Biaxial strain in the (001) plane as a control of the volume per atom in Ni3PdSi2Ge2 (Pm)

Using PBE in VASP 6.6.1, we search for the biaxial strain in the (001) plane at which Ni3PdSi2Ge2 (Pm) has a volume per atom of 13.818 Å³, to within 0.020 Å³. Calculations are available only at -1, 0, +1 and +2 %.

The calculation at 0 %, the starting point, gives 13.708 Å³.

It is known that stretching a crystal usually gives it more volume. As the result was too low, the search moved to +1 % and obtained 13.822 Å³. The target of 13.818 Å³ is thus met within the tolerance, and the search stops here.